The aim is to find the biaxial strain in the (001) plane at which MgHgI4 (P-4m2) has a density of 5.028 g/cm³, to within 0.005 g/cm³. Each trial setting is calculated with PBE+D3(BJ) using GPAW 26.7.0. Runs are available at -1.5, -0.75, 0, +0.75 and +1.5 % and at no other settings.

The search opens with a run at +0.75 %, which gives 5.051 g/cm³.

The value obtained so far is too high. Since stretching a crystal usually lowers its density, the next run uses +1.5 %, which gives 5.029 g/cm³.

With this result inside the tolerance, we stop after two runs.